Effective hole mass of ScZnInO4 (R3m) as a function of biaxial strain in the (0001) plane

Sought: the biaxial strain in the (0001) plane that gives ScZnInO4 (R3m) an effective hole mass of 1.77 mₑ ± 0.03 mₑ. Method: revTPSS. Program: VASP. All structures had been relaxed with r2SCAN before these calculations. Calculations are available only at -2, -1, 0 and +1 %.

An initial calculation at 0 % gives 1.98 mₑ. The value exceeds the target. One run does not show which way to go, so the next is at +1 %, giving 2.30 mₑ. A straight line through the last two runs reaches the target at about −0.7 %. The nearest available setting is −1 %, which gives 1.76 mₑ. This is within the tolerance of the target, and the search ends.